Setting the mean nearest-neighbour distance of Cd2GeSnO6 (R3) through the choice of pressure

For Cd2GeSnO6 (R3), the pressure giving a mean nearest-neighbour distance of 1.9574 Å within 0.0030 Å is located with PBE calculations in GPAW 26.7.0. Runs exist for 0, 4, 8, 12 and 16 GPa and for no other setting.

The calculation at 0 GPa comes first and gives 2.0099 Å. The current value is too high, and pressure usually brings the atoms closer together. Accordingly, 8 GPa is tried next and yields 1.9801 Å.

Right direction, but not far enough. The next run, at 12 GPa, gives 1.9686 Å. A linear estimate from the last two runs puts the target at about 15.9 GPa. The nearest setting available is 16 GPa, which gives 1.9581 Å. This lies within tolerance, so the search stops after four runs.

For reference, the complete sequence of runs is tabulated below.

```
pressure (GPa)	mean nearest-neighbour distance (Å)
0	2.0099
8	1.9801
12	1.9686
16	1.9581
```